We want to find the share of Sb replaced by As at which ScSb (rock salt) has a bulk modulus of 79.7 GPa, allowing 1.0 GPa either way. Each run is a calculation with PET-OMAD-S in UPET. Runs are available at 0, 25, 50, 75 and 100 % and at no other settings.

Our starting point is 100 %, which gives 89.5 GPa.

The value from the first run, made at the end of the range, is too high. The remaining settings all lie on one side, so 75 % comes next. It yields 79.8 GPa.

That result is close enough to 79.7 GPa, and we can stop.